Finding the biaxial strain in the (0001) plane at which W2Mo2SeS7 (P3m1) reaches a target density

This section determines which biaxial strain in the (0001) plane brings the density of W2Mo2SeS7 (P3m1) to 6.88 g/cm³ within 0.01 g/cm³, using PBE+D3(BJ) in VASP 6.6.1. Calculations are available only at -1.5, -1, -0.5 and 0 %.

At 0 %, the starting point, the value is 6.77 g/cm³.

So far the value is too low. It is known that stretching a crystal usually lowers its density. The next run accordingly used -0.5 % and obtained 6.83 g/cm³.

From a linear estimate through the last two points, the target lies at about -0.92 %. The next run therefore uses -1 % and gives 6.89 g/cm³.

The result is close enough to 6.88 g/cm³ to lie within the tolerance, so the search stops here.